Searching crystals that contain phosphorus for a target minimum direct gap

The question here is which of the 12 crystals that contain phosphorus comes to a minimum direct gap of 1.68 eV, to within 0.06 eV. Calculations are done one candidate at a time, with WC in GPAW. For reference, the mean atomic mass of every candidate is given below.

| candidate | mean atomic mass (u) |
|---|---|
| BaMg2P2 (P-3m1) | 49.6 |
| GaInAsP (Pmm2) | 72.6 |
| AlIn3P4 (P-4m2) | 61.9 |
| GaIn2AsP2 (Imm2) | 72.7 |
| Al3AsP2 (I-4m2) | 36.3 |
| Al3As2P (P3m1) | 43.6 |
| SrLiGaP2 (I-4m2) | 45.2 |
| AlGa3AsP3 (Cm) | 50.5 |
| InP (wurtzite) | 72.9 |
| Ag3P (ReO3 type) | 88.6 |
| Ga2BAsP2 (I-4m2) | 47.9 |
| Ga3As2P (P3m1) | 65.0 |

Earlier results for crystals that contain phosphorus show that those with a higher mean atomic mass mostly have a smaller minimum direct gap, and this guided the choice of candidates.

A first calculation for GaInAsP returns 0.23 eV. As the result falls short of the target, the next candidate has a lower mean atomic mass. Al3As2P (43.6 u) yields 2.08 eV. On a linear estimate the target corresponds to a mean atomic mass of about 49.9 u. Among those left, BaMg2P2 lies closest with 49.6 u. Its result is 1.67 eV. The search ends with this crystal, whose result is within the tolerance.